The task is to find which of 10 crystals of space group R3m has a minimum optical phonon frequency of 73 cm⁻¹, within 2 cm⁻¹. We calculate the minimum optical phonon frequency one candidate at a time with PET-OMat-S in UPET 0.3.1.

The following table gives the mean nearest-neighbour distance of the candidates, taken from earlier calculations.

```
candidate,mean nearest-neighbour distance (Å)
ZrTaNbVC4,2.209
YAlAsP,2.542
SnC4,1.795
BaZn2Ni,2.677
ZnHgS2,2.417
TiNbWC2,2.146
InAlSb2,2.740
PbTiO3,1.999
Sc4AlIn2N7,2.235
AlFeAs2O6,1.862
```

Earlier results for crystals of space group R3m show that a larger mean nearest-neighbour distance mostly goes with a lower minimum optical phonon frequency. This guides the choice of the next candidate.

The first candidate is YAlAsP, with a minimum optical phonon frequency of 40 cm⁻¹. Below target. Next comes TiNbWC2, with a smaller mean nearest-neighbour distance (2.146 Å), and the result is 120 cm⁻¹. A straight line through the last two results puts the target at a mean nearest-neighbour distance of about 2.379 Å. The closest remaining candidate is ZnHgS2, at 2.417 Å, and it gives 42 cm⁻¹. Fitting a straight line to the last two points gives a mean nearest-neighbour distance of roughly 2.309 Å. Of the remaining crystals, Sc4AlIn2N7 comes closest at 2.235 Å. It yields 67 cm⁻¹. The linear estimate from the last two results points to a mean nearest-neighbour distance near 2.191 Å. We take ZrTaNbVC4 (2.209 Å), the nearest of those left, and get 99 cm⁻¹. The search ends without a match. The results so far and the search rule put the wanted crystal at a mean nearest-neighbour distance between 2.209 Å and 2.235 Å, but no untried candidate falls in that range. The closest result belongs to Sc4AlIn2N7, at 67 cm⁻¹.